Selection of a crystal with a target transverse speed of sound from crystals that contain iron

From a set of 9 crystals that contain iron, a crystal with a transverse speed of sound of 2.0 km/s, allowing a deviation of 0.1 km/s, is to be found. Each candidate is calculated individually in SevenNet at the SevenNet-0 level. The candidates are listed below together with their mean atomic mass, which is known beforehand.

```
candidate           mean atomic mass (u)
Fe2Co3Ni6Pt (Pm)                   69.64
ScFeBiSbO6 (R3)                    52.75
Sr2TaFeO6 (P4/mmm)                 50.80
BeFeCoSi (F-43m)                   37.97
Sc2FeRuO6 (R3)                     34.28
Mn2FeIr (Heusler)                  89.49
FeCoPd4 (Cm)                       90.08
Fe3Pt (Cu3Au type)                 90.65
ScFeAu2O4 (C2/m)                   69.84
```

Earlier results for crystals that contain iron show that those with a higher mean atomic mass mostly have a lower transverse speed of sound. This is used to guide the choice of candidates. The search starts with Sr2TaFeO6, which gives 3.6 km/s. The last result exceeds the target. A candidate with a higher mean atomic mass is therefore calculated: Fe3Pt (90.65 u), which yields 1.6 km/s. A lower mean atomic mass is sought in the next candidate because the last result lies below the target. This leads to ScFeAu2O4, with 69.84 u, which gives 1.9 km/s. This is within the tolerance around the target of 2.0 km/s, so this crystal is the one sought. The search is ended after three runs.